In this part I wanted to find out at which thickness of a film with (100) faces the minimum direct gap of SiGeN2O (P2_1) reaches 2.914 eV, within 0.010 eV. To answer this I ran calculations with PBE in Quantum ESPRESSO 7.5. My calculations are limited to the settings 4.8, 9.7, 14.5 and 19.3 Å.

I started at 14.5 Å and got 3.008 eV.

Since the result was too high and a single run did not show the direction, I ran a second calculation at 9.7 Å, which gave 2.913 eV.

That is close enough to the target of 2.914 eV, and the search ended after two runs.